Biaxial strain in the (110) plane needed for a given density of ZrSO (P4/nmm)

Which biaxial strain in the (110) plane gives ZrSO (P4/nmm) a density of 5.74 g/cm³, within 0.02 g/cm³? Runs with r2SCAN in VASP are used to find it. Runs are available only at -3.6, -2.4, -1.2 and 0 %.

The first run, at 0 %, gives 5.59 g/cm³. The last result was too low. The next setting was chosen on the side indicated by a known effect. That effect is that stretching a crystal usually lowers its density. With -2.4 %, the value is 5.77 g/cm³. Since the target is between the results at -2.4 % and 0 %, the next run is at -1.2 %. It gives 5.68 g/cm³. No setting meets the target of 5.74 g/cm³. The two neighbouring settings -2.4 % and -1.2 % give results on either side of it. Both miss the tolerance. The best available setting is -2.4 %, which gives 5.77 g/cm³. Linear interpolation puts the target near -2.0 %.

The following table gives every run from the text above. The rows follow the order of the runs.

| strain (%) | density (g/cm³) |
|---|---|
| 0 | 5.59 |
| -2.4 | 5.77 |
| -1.2 | 5.68 |